### How the pressure sets the minimum direct gap of CaSnO3 (R3m)

At which pressure does the minimum direct gap of CaSnO3 (R3m) reach 4.09 eV, within 0.06 eV? We answer this with LDA calculations in VASP. The calculations are limited to a fixed set of settings, namely 0, 4, 8 and 16 GPa.

Our first run is at 0 GPa and gives 2.77 eV. With the first run already at an end of the range and its value too low, there was just one direction left to go. Moving that way to 4 GPa gave 3.13 eV. A linear estimate through the two most recent results points to about 14.7 GPa. At 16 GPa, the nearest setting available, we get 4.05 eV. This meets the tolerance, and the search ends here, having taken three runs in total.

The runs discussed so far are gathered below, listed in the sequence in which they were done.

\begin{tabular}{lr}
\hline
pressure (GPa) & minimum direct gap (eV) \\
\hline
0 & 2.77 \\
4 & 3.13 \\
16 & 4.05 \\
\hline
\end{tabular}